The aim is to find the pressure at which LaYCuS4 (I4mm) has a change in volume per atom of -8.5 %, within 0.5 %. The change in volume per atom is calculated with PBEsol in GPAW. The available settings are restricted to 5, 10, 15 and 20 GPa.

The first run, at 20 GPa, gives -15.2 %. The first run used the outermost setting and gave a value that is too low. Only settings on one side remain, so the next run uses 10 GPa. It gives -8.8 %. With this result inside the tolerance of the target, the search is complete.